Screening crystals of three elements by maximum zone-centre phonon frequency without LO shift

To find a crystal with a maximum zone-centre phonon frequency without LO shift of 457 cm⁻¹ (within 20 cm⁻¹) among 11 crystals of three elements, I ran r2SCAN calculations in the unnamed plane-wave code, one candidate after another. Earlier calculations already give us the volume per atom for every candidate, listed here:

\begin{tabular}{lr}
\hline
candidate & volume per atom (Å³) \\
\hline
Ga2In3N5 (Imm2) & 13.78 \\
ScPO4 (I-4) & 21.68 \\
ZnCd3Te4 (P3m1) & 33.58 \\
Rb2SnO2 (P2\_12\_12\_1) & 24.43 \\
Ba2SrO3 (Cmcm) & 19.32 \\
Ga4Sb3As (Amm2) & 27.31 \\
Ta2CuRu (I4/mmm) & 15.20 \\
Fe2PtSn (F-43m) & 15.00 \\
InAlSb2 (P3m1) & 32.25 \\
Cd3TeSe2 (Cmc2\_1) & 30.86 \\
Al2GeC (P6\_3/mmc) & 13.11 \\
\hline
\end{tabular}

Past results for crystals of three elements show the volume per atom and maximum zone-centre phonon frequency without LO shift moving in opposite directions for the most part, with a larger volume per atom generally meaning a lower maximum zone-centre phonon frequency without LO shift. That shaped the order of the search.

1. For Ga2In3N5, the first candidate, the maximum zone-centre phonon frequency without LO shift came out as 659 cm⁻¹.
2. Being above the target, this pointed towards a larger volume per atom, so I took Ba2SrO3 next, with a volume per atom of 19.32 Å³, and got 450 cm⁻¹.

This crystal fits the target, so no further candidates needed checking.